At which biaxial strain in the (0001) plane does the mean nearest-neighbour distance of SnC (wurtzite) reach 2.171 Å, within 0.001 Å? We answer this with calculations using PET-MAD-S 1.6 in UPET. We can only run the calculations at the following settings: -0.75, 0, +0.75 and +1.5 %. Values in between are not available.

The first run, at 0 %, gives 2.182 Å.

The value so far is too high. Since stretching a crystal usually moves its atoms apart, the next run uses -0.75 %, and it gives 2.171 Å.

That is close enough to the target of 2.171 Å, so the search stops here after two runs.